Here the search runs over 16 crystals of space group P4mm, seeking a density of 6.683 g/cm³ within 0.100 g/cm³. We compute one candidate at a time, with PBE in VASP 6.6.1. As a guide, the following table lists the mean atomic mass of each candidate, which is known beforehand.

<table>
<tr><th>candidate</th><th>mean atomic mass (u)</th></tr>
<tr><td>Zn3Bi2</td><td>122.8</td></tr>
<tr><td>CaDyAs3</td><td>85.5</td></tr>
<tr><td>In3Se</td><td>105.9</td></tr>
<tr><td>Ge4N</td><td>60.9</td></tr>
<tr><td>CaScB2</td><td>26.7</td></tr>
<tr><td>Al3Rh2</td><td>57.4</td></tr>
<tr><td>BaZrO3</td><td>55.3</td></tr>
<tr><td>TaCuSe3</td><td>96.3</td></tr>
<tr><td>ZrTiS3</td><td>47.1</td></tr>
<tr><td>RuSiGe3</td><td>69.4</td></tr>
<tr><td>K2Ru2B</td><td>58.2</td></tr>
<tr><td>Ti2B3</td><td>25.6</td></tr>
<tr><td>Zn3GeN</td><td>56.6</td></tr>
<tr><td>La3N2</td><td>88.9</td></tr>
<tr><td>Al3Sb2P</td><td>59.2</td></tr>
<tr><td>MgSn2N2</td><td>57.9</td></tr>
</table>

The choice is guided by what earlier results show for crystals of space group P4mm, namely that a higher mean atomic mass mostly comes with a higher density.

We start with BaZrO3, whose density comes out as 6.038 g/cm³. To bring the value up, we pick RuSiGe3, whose mean atomic mass of 69.4 u is higher. This yields 5.789 g/cm³. The result for RuSiGe3 runs against the guide and away from the target, which shows that the mean atomic mass alone does not settle the matter. The search continues. To bring the value up, we pick CaDyAs3, whose mean atomic mass of 85.5 u is higher. This yields 4.409 g/cm³. The result for CaDyAs3 moved away from the target, against the rule of thumb, so the mean atomic mass is evidently not all that counts. We continue the search. To bring the value up, we pick Zn3Bi2, whose mean atomic mass of 122.8 u is higher. This yields 8.386 g/cm³. The linear estimate from the last two results places the target near a mean atomic mass of 106.8 u. The closest remaining candidate is In3Se, at 105.9 u, which yields 6.727 g/cm³. Since the result lies within the tolerance, this is the crystal sought and no further candidates need checking.